# Determination of the share of Si replaced by Ge at which TiSi2 (Fddd) attains a given lattice parameter c

For TiSi2 (Fddd), the lattice parameter c depends on the share of Si replaced by Ge. The aim is to find the setting that gives 8.7213 Å within a tolerance of 0.0100 Å, and PBEsol calculations in GPAW 26.7.0 are used for this. It is assumed that runs are possible at 0, 25, 50, 75 and 100 % and at no other settings.

First, the calculation is carried out at 75 %. The result is 8.6750 Å. This is too low, and from a single run the direction of the next step cannot be known. A second run is therefore made at 50 %, giving 8.6238 Å. The linear estimate from the last two runs is about 98 %. Since 100 % is the nearest available setting, it is chosen, and it gives 8.7263 Å. Since this lies within the tolerance, no further run is needed.